The strain along [010] under uniaxial stress is sought at which In6Se7 (P2_1/m) has a volume per atom of 27.12 Å³, to within 0.02 Å³. The volume per atom is calculated with PET-OMat-S using UPET. Runs can be performed at -1.6, -0.8, 0, +0.8 and +1.6 %, and at no other setting.

Run 1 is made at -1.6 % and gives 27.03 Å³. It is known that stretching a crystal usually gives it more volume. As the value was too low, the search moved to 0 %, and the result was 27.20 Å³. A linear estimate based on the last two runs points to about -0.75 %, and the nearest available setting, -0.8 %, yields 27.12 Å³. The deviation from the target is within the tolerance. The search therefore ends.